The task: find, among 11 crystals of four elements, a crystal whose formation energy is -0.9361 eV/atom, within 0.0800 eV/atom. Each candidate gets its own PBEsol calculation in VASP. Previous calculations supply the volume per atom for all candidates, which the table shows.

```
candidate           volume per atom (Å³)
In2BAsP2 (P3m1)                   21.448
KTa2AgO6 (R32)                    12.409
SrMnCuAs2 (I-4m2)                 19.287
Li4PC2N3 (Amm2)                   14.365
La4B2N2O3 (Cm)                    14.196
Al2In5Sb2As5 (R3m)                28.444
In2Au2Se3O3 (C2)                  18.462
Nb4VC2N3 (Cm)                     10.363
RbCuH2O2 (C2)                     15.453
Mg2GeSnP4 (I-4)                   23.350
MgSc4ZnSe8 (F-43m)                23.794
```

Earlier results for crystals of four elements show that those with a larger volume per atom mostly have a higher formation energy. We use this to guide the choice.

1. First we calculate Mg2GeSnP4, which gives a formation energy of -0.2900 eV/atom.
2. The value is too high. Next comes In2Au2Se3O3, whose volume per atom of 18.462 Å³ is smaller, and it gives -0.5154 eV/atom.
3. Since the value lies above the target, we move to a smaller volume per atom and take RbCuH2O2, at 15.453 Å³. It yields -0.9860 eV/atom.

The search ends at RbCuH2O2: it gives -0.9860 eV/atom, close enough to -0.9361 eV/atom.